Which of these 9 crystals of space group Cm has a bulk modulus of 255 GPa, within 9 GPa? We calculate the bulk modulus one candidate at a time with MACE-MPA-0 in MACE. Earlier calculations provide the mean nearest-neighbour distance for every candidate, listed in the following table.

```
candidate     mean nearest-neighbour distance (Å)
MnZn5Te4Se2                                 2.565
Cd2Hg3Te3Se2                                2.762
Si8GeSnPb2                                  2.443
MnHg5Te4Se2                                 2.726
GaInAs2                                     2.557
GeSnPb3                                     2.832
Li3AlGa2O6                                  1.815
TaNb3N4                                     2.223
MnCd5Te4Se2                                 2.711
```

Earlier results for crystals of space group Cm show that those with a larger mean nearest-neighbour distance mostly have a lower bulk modulus. We use this to choose the next candidate.

For MnCd5Te4Se2, the first candidate, the bulk modulus is 37 GPa. That is too low, so the next pick has a smaller mean nearest-neighbour distance: TaNb3N4, at 2.223 Å. It gives 351 GPa. The linear estimate from the last two results is a mean nearest-neighbour distance of about 2.372 Å. Of those left, Si8GeSnPb2 is nearest at 2.443 Å: 65 GPa. After three runs, the picture is this: the rule points to a mean nearest-neighbour distance somewhere from 2.223 Å to 2.443 Å, and we have no untried candidate inside that range. The nearest result came from TaNb3N4, with 351 GPa.